# Which pressure puts the volume per atom of NbNiSi (half-Heusler) where we want it

We want the pressure at which NbNiSi (half-Heusler) has a volume per atom of 14.348 Å³, give or take 0.020 Å³. The runs below use revTPSS in VASP. The settings available are 0, 1.5, 3, 4.5 and 6 GPa. No other values can be run.

The first run, at 3 GPa, gives 14.539 Å³. The value so far is too high. Since pressure lowers the volume per atom, the next setting to try is 6 GPa, and that gives 14.336 Å³. That meets the target within the tolerance, and the search ends here. An interpolation between the runs puts exactly 14.348 Å³ near 5.82 GPa.